### Selecting by electronic permittivity from a set of crystals that contain nitrogen

Among 15 crystals that contain nitrogen, one with an electronic permittivity of 5.532, within 0.200, is to be found. Candidates are calculated one by one with r2SCAN in the unnamed code. The crystal structures used here had been relaxed beforehand with PBEsol.

Earlier calculations give the band gap of each candidate, listed in the table below.

```
candidate            band gap (eV)
Y3ScGa2N6 (Cm)               2.170
B3P2N (Cmc2_1)               1.890
Si3Ge3N8 (C2)                3.480
ZrSi2N4 (R3m)                2.581
MgSiN2 (Pna2_1)              4.719
Mg3SiGe2P3N3 (P31m)          1.792
Sc3GaIn2N6 (C2/m)            2.207
MgGePN (P3m1)                1.671
Hf3N4 (I-43d)                2.228
GaN (wurtzite)               2.348
Ca2NCl (R-3m)                2.669
HfSi2N4 (R3m)                2.771
Ga2C3N6 (R-3c)               2.256
GaAlN2 (Pmc2_1)              3.544
Si2Ge3SnN8 (Pm)              2.690
```

For crystals that contain nitrogen, earlier results suggest that the electronic permittivity tends to be lower when the band gap is larger. We let this guide the search.

We start with Ca2NCl. The calculation gives 4.306.

The value falls short, which points to a crystal with a smaller band gap. For B3P2N (band gap 1.890 eV) the calculation yields 8.066.

The linear estimate from the last two results is a band gap of about 2.415 eV. We take GaN, whose band gap of 2.348 eV is nearest, and obtain 5.424.

This crystal meets the requirement, and we stop here after three runs.